At which share of Ti replaced by Sn does the volume per atom of TiO2 (I4_1/amd) come to 12.51 Å³, within 0.10 Å³? This is answered with calculations in the unnamed code, using r2SCAN+D3(BJ)-ATM. The available settings are limited to 0, 25, 50, 75 and 100 %.

A first calculation at 0 % yields 11.33 Å³. The first run was made at a setting at one end of the range, and its value was too low, so only settings on one side remain. The next run therefore uses 25 %, which gives 11.96 Å³. A straight line through the two latest runs suggests about 47 %. The run is made at 50 %, the closest available setting. It gives 12.55 Å³. This is within the tolerance of the target. The search stops here.